### Finding the biaxial strain in the (001) plane that gives NiF2 (rutile) a wanted in-plane stress

Using PET-OMat-S in UPET, the in-plane stress of NiF2 (rutile) is calculated at several values of the biaxial strain in the (001) plane until it comes to -4.2 GPa, within 0.4 GPa. The calculations are limited to -2.4, -1.2, +1.2 and +2.4 %, and no other settings are possible.

Run 1 is at +1.2 %. It gives 2.0 GPa. Current value: too high. Because more stretching needs more tensile stress, the search moves toward -2.4 %. Result: -4.4 GPa.

With this, the target -4.2 GPa is met within the tolerance. The search is complete. Exactly -4.2 GPa would correspond to about -2.29 %, interpolated between the runs.